The question is at which pressure the density of BaCaSeO (P4/mmm) reaches 4.551 g/cm³, within 0.020 g/cm³. Calculations with PBE in VASP 6.6.1 answer it. Runs are available only at 0, 1.5, 3 and 4.5 GPa.

At 0 GPa, the first run gives 4.423 g/cm³. The last result was too low. The next setting was chosen on the side indicated by a known effect. That effect is that pressure raises the density. With 1.5 GPa, the value is 4.553 g/cm³. The target is met at 1.5 GPa, with 4.553 g/cm³. An exact value of 4.551 g/cm³ would lie at about 1.48 GPa, by interpolation between the runs.